**Reaching a wanted volume per atom in Zn3HgTe4 (Amm2): a scan of the strain along [010] under uniaxial stress**

Using PET-MAD-S 1.6 in UPET, we search for the strain along [010] under uniaxial stress that gives Zn3HgTe4 (Amm2) a volume per atom of 30.049 Å³, within 0.020 Å³. At settings other than -3, -2, -1 and 0 %, no runs could be done.

We start at −2 %, which gives 29.925 Å³. Up to this point the value was too low. It is known that stretching a crystal usually gives it more volume, so the search moved to −1 % and obtained 30.054 Å³. The result lies close enough to 30.049 Å³ to count as a match, and the search stopped here.